## Selection of a crystal from crystals that contain selenium for a set bulk modulus

To identify which of 13 crystals that contain selenium had a bulk modulus of 45 GPa within 1 GPa, the candidates were calculated individually with Stillinger-Weber in LAMMPS 22 Jul 2025.

The table below gives the volume per atom of every candidate, as known from previous calculations.

| candidate | volume per atom (Å³) |
|---|---|
| Cd2Hg2TeSeS2 (Amm2) | 27.712 |
| Cd4Te3Se (P-43m) | 32.327 |
| CdHgSeS (Pmm2) | 26.405 |
| ZnCd3TeSe2S (Pm) | 27.108 |
| Zn3HgTe2Se2 (Pm) | 26.646 |
| Cd3HgTe2Se2 (Pm) | 30.701 |
| Zn5SeS4 (R3m) | 20.434 |
| Zn4Te2SeS (Pmm2) | 24.935 |
| ZnHgSe2 (P-4m2) | 25.320 |
| Cd5HgSe3S3 (Cm) | 26.289 |
| ZnCd4HgSe5S (P1) | 26.406 |
| Zn5HgTe5Se (P3m1) | 28.152 |
| Zn3CdTe2SeS (Pmm2) | 26.052 |

Earlier work on crystals that contain selenium had shown a general tendency for a larger volume per atom to accompany a lower bulk modulus, and the search followed this tendency.

For Zn3CdTe2SeS, the first candidate, the calculated bulk modulus was 68 GPa. To lower the result, a candidate with a larger volume per atom was selected, namely Cd4Te3Se (32.327 Å³). It gave 45 GPa. This crystal matched the target of 45 GPa, and the search ended after two runs.